Goal: a lattice parameter c of 11.2253 Å for GeSnO2 (Cmc2_1), within 0.0300 Å, set by pressure. All runs are rev-vdW-DF2 calculations in VASP. The available settings are limited to 0, 1, 2 and 4 GPa. No other values can be run.

The search begins at 0 GPa, with a result of 11.4519 Å. Pressure usually shortens the lattice parameters. As the value is too high, 2 GPa is the next setting to try. It gives 11.0485 Å.

The last two runs, joined by a straight line, meet the target at roughly 1.1 GPa. The next run is at 1 GPa: 11.2295 Å. This is close enough to 11.2253 Å. The search is complete.